The question addressed here is what pressure gives CO2 (P3_221) a minimum direct gap of 8.84 eV, allowing a deviation of 0.01 eV. It is answered by calculations with HSE06@PBE in GPAW. Before these calculations, all structures were relaxed with PBEsol. Runs can be carried out at 0, 2.5, 5, 7.5 and 10 GPa and at no other settings.

A first calculation at 0 GPa gives a value of 8.77 eV. The value from the first run, taken at an end of the range, was too low. Since the search cannot go further in that direction, it proceeds to 2.5 GPa, where the value is 8.84 eV. This result is close enough to the target, within the stated tolerance, and the search ends at this point.